### A search among crystals of space group C2/m that contain germanium for a given maximum zone-centre phonon frequency without LO shift

Target: a maximum zone-centre phonon frequency without LO shift of 260 cm⁻¹, within 30 cm⁻¹. Candidates: 11 crystals of space group C2/m that contain germanium. Method: SevenNet-0 in SevenNet 0.13.0, one candidate per run. We already know the mean atomic mass of all candidates. The table shows it.

| candidate | mean atomic mass (u) |
|---|---|
| Sc2Ge3Te3Se3 | 84.3 |
| BaNi2GeAs | 80.5 |
| Ti2SiGeO8 | 27.0 |
| ZrHfGe2O8 | 45.2 |
| HfGeO4 | 52.5 |
| Si2GeSnO8 | 31.3 |
| Ge4Te2SeS | 82.1 |
| Sr4GeSnO8 | 47.8 |
| HfSi2GeO8 | 36.3 |
| Al4GeO8 | 23.7 |
| Ta8Nb2Ge5 | 133.1 |

Among crystals of space group C2/m that contain germanium, those with a higher mean atomic mass mostly have a lower maximum zone-centre phonon frequency without LO shift, according to earlier results. The search uses this trend.

The search begins with ZrHfGe2O8, which gives 721 cm⁻¹.

This is too high, so a crystal with a higher mean atomic mass is next: Ge4Te2SeS, with 82.1 u. It gives 163 cm⁻¹.

A straight line gives about 75.7 u for the mean atomic mass. Among the remaining crystals, BaNi2GeAs (80.5 u) is nearest. The result is 247 cm⁻¹.

This crystal matches the target of 260 cm⁻¹. No further candidates are needed.